Searching crystals that contain fluorine for a target band gap

Among 14 crystals that contain fluorine, I wanted one with a band gap of 5.0 eV, to within 0.3 eV. The band gap was calculated with PBE in Quantum ESPRESSO for one candidate at a time.

The formation energy of each candidate is already known from earlier calculations, and I list it in the table below.

| candidate | structure | formation energy (eV/atom) |
|---|---|---|
| Cr2F5 | C2/c | -2.47 |
| Ca2NF | R-3m | -2.05 |
| Na2CrFeF6 | C2/m | -2.31 |
| CaZnF4 | I4_1/a | -3.11 |
| LaTaN2F2 | Cmc2_1 | -2.19 |
| CsLi3F4 | Pm-3m | -2.30 |
| LiInPt2F8 | I422 | -1.71 |
| ZnHF | half-Heusler | -0.75 |
| RbKMg2F6 | Fm-3m | -3.26 |
| KAlF4 | I-4m2 | -3.24 |
| NaHF2 | R-3m | -2.25 |
| ScHF2 | P4/mmm | -2.75 |
| Al4N3F3 | C2 | -1.89 |
| Co4S5F3 | Imm2 | -0.65 |

The choice follows a trend seen earlier among crystals that contain fluorine, where a higher formation energy mostly goes with a smaller band gap. First candidate: ZnHF, with 2.0 eV. Too low. I moved to LiInPt2F8, whose formation energy is lower at -1.71 eV/atom, and got 1.0 eV. LiInPt2F8 broke the rule of thumb, moving away from the target, so formation energy is only a rough guide. The search continued. Since the result is below the target, I picked CaZnF4, with a lower formation energy of -3.11 eV/atom. Its result is 5.1 eV. This is the crystal I was looking for, so the search ends here.